Here we search for the strain along [001] under uniaxial stress that brings the minimum direct gap of Li3AsO4 (Pmn2_1) to 4.817 eV within 0.006 eV, using SCAN in VASP. Keep in mind that the structures were not relaxed with the same method: the relaxation was done with PBEsol. We can only run the calculation at the following settings: -1.2, 0, +1.2 and +2.4 %.

At 0 %, the starting point, the result is 4.859 eV. The value is above the target, but one run does not show the direction. So we try +1.2 %, which gives 4.821 eV. This matches the target of 4.817 eV within the tolerance, so the search stops after two runs.